Crystals of space group P3m1 screened by effective hole mass

Which of 14 crystals of space group P3m1 has an effective hole mass of 0.73 mₑ, within 0.05 mₑ? The effective hole mass is calculated with r2SCAN+rVV10 in the unnamed code, one candidate at a time.

Previous calculations provide the minimum direct gap for all candidates:

\begin{tabular}{lr}
\hline
candidate & minimum direct gap (eV) \\
\hline
Pb3I5Br & 2.512 \\
Zn2TeSe & 0.998 \\
WMo3SeS7 & 1.190 \\
Ga5InN6 & 1.172 \\
Mo2TeSeS2 & 1.212 \\
Ga3InSe4 & 1.127 \\
Zn2Cd2SeS3 & 1.307 \\
W2MoS6 & 1.595 \\
MgZn5Te3Se3 & 1.159 \\
GeBi3SbTe7 & 0.651 \\
In2AsP & 0.487 \\
Al2AsP & 2.552 \\
In8TeSe6S & 0.682 \\
WMo3Te7Se & 0.823 \\
\hline
\end{tabular}

Earlier results for crystals of space group P3m1 show that those with a larger minimum direct gap mostly have a larger effective hole mass. This guides the choice of the next candidate.

Zn2Cd2SeS3 is calculated first. The result is 0.45 mₑ. The value lies below the target, so the next candidate needs a larger minimum direct gap. W2MoS6, with 1.595 eV, gives 0.70 mₑ. That settles it: this is the crystal that was looked for.